The task is to find, among 10 crystals that contain silicon, a crystal whose minimum direct gap is 8.9 eV within 0.3 eV. Each candidate is computed in turn with G0W0@PBE in VASP 6.6.1. All geometries come from an earlier relaxation with r2SCAN. The table gives the known mean atomic mass of the candidates.

```json
[
  {"candidate": "TiSiC2 (P6_3mc)", "mean atomic mass (u)": 25},
  {"candidate": "SiO2 (P6_222)", "mean atomic mass (u)": 20},
  {"candidate": "Si2SnO6 (C2)", "mean atomic mass (u)": 30},
  {"candidate": "Si3Ge (C2/m)", "mean atomic mass (u)": 39},
  {"candidate": "SiGe3O8 (C2/m)", "mean atomic mass (u)": 31},
  {"candidate": "SiO2 (Fd-3m)", "mean atomic mass (u)": 20},
  {"candidate": "Si3Ge (P3m1)", "mean atomic mass (u)": 39},
  {"candidate": "Ca3SiS (P3m1)", "mean atomic mass (u)": 36},
  {"candidate": "Si2Ge3Sn (Imm2)", "mean atomic mass (u)": 65},
  {"candidate": "SnSiO4 (Pnc2)", "mean atomic mass (u)": 35}
]
```

Since earlier results for crystals that contain silicon show that a higher mean atomic mass mostly comes with a smaller minimum direct gap, the mean atomic mass serves as a guide.

Starting with SiGe3O8, the calculation gives a minimum direct gap of 4.7 eV. As the value falls short of the target, the next candidate should have a lower mean atomic mass. This is SiO2 (P6_222), at 20 u, which gives 8.9 eV. Here we have found the crystal in question, and no further run is needed.